This section searches 13 crystals that contain niobium for a formation energy of −0.520 eV/atom, within 0.100 eV/atom. Each candidate is calculated in turn with PBE in CP2K.

The table shows the volume per atom for each candidate. These values were obtained in earlier calculations.

```
candidate	structure	volume per atom (Å³)
TaNbAsP	Pmm2	16.8
TiNbSi2	Pmmm	15.3
HfNbO4	Cmmm	12.3
NbVC2	C2/m	10.3
TaNb2Sb3	Cm	21.7
NbVAg2O6	R3	12.2
NbMo3	Cmmm	16.3
YHf2Nb	Pmm2	23.4
Lu2TaNbSi4O16	P-4m2	11.1
ZrNbCN	P3m1	11.8
K2NbSbO6	P4/mmm	13.4
Ta2Nb2WGe5	R-3m	18.0
Ti2NbN2	R3m	11.7
```

For crystals that contain niobium, earlier results link volume per atom and formation energy. A higher value of one mostly comes with a higher value of the other. The choice of candidates follows this.

1. A first calculation for K2NbSbO6 yields a formation energy of −1.878 eV/atom.
2. The value is below the target. The next candidate should have a larger volume per atom. Ta2Nb2WGe5 has 18.0 Å³, and it gives 0.187 eV/atom.
3. A linear estimate from the last two results gives a volume per atom of about 16.4 Å³. The closest remaining candidate is NbMo3, with 16.3 Å³. Its result is −0.060 eV/atom.
4. This is above the target. The next crystal is TiNbSi2, whose volume per atom of 15.3 Å³ is smaller. It gives −0.445 eV/atom.

The tolerance is met. The search ends after four runs.